Using PBEsol in the unnamed code, candidates from 15 crystals of space group I4/mcm are calculated one after the other until one has an elastic constant C11 within 20.0 GPa of 211.5 GPa.

Previous calculations give these mean nearest-neighbour distances for the candidates.

| candidate | mean nearest-neighbour distance (Å) |
|---|---|
| InTlTe2 | 3.01 |
| Th2InH4 | 2.21 |
| Hf2Co | 2.66 |
| Th2Cu | 2.97 |
| In2Ir | 2.77 |
| Th2GaH4 | 2.20 |
| In2Rh | 2.75 |
| NaGaTe2 | 2.83 |
| GaInTe2 | 2.83 |
| In2Co | 2.65 |
| Ir3Ge | 2.52 |
| GaTlTe2 | 2.84 |
| V2Co | 2.39 |
| SrB2C2 | 1.80 |
| Mn2P | 2.26 |

Guiding the choice: in earlier results for crystals of space group I4/mcm, those with a larger mean nearest-neighbour distance mostly had a lower elastic constant C11.

1. The search starts with NaGaTe2, whose elastic constant C11 comes out at 32.0 GPa.
2. With the value too low, Ir3Ge comes next for its smaller mean nearest-neighbour distance of 2.52 Å, and it gives 490.3 GPa.
3. The two most recent results, joined by a straight line, point to a mean nearest-neighbour distance of roughly 2.71 Å. In2Rh, with 2.75 Å, is the nearest remaining candidate, and its calculation gave 137.7 GPa.
4. A linear estimate from the last two results places the target near a mean nearest-neighbour distance of 2.70 Å. The closest remaining candidate is Hf2Co (2.66 Å), which gives 197.8 GPa.

Close enough to 211.5 GPa. This crystal is the one, found after four runs.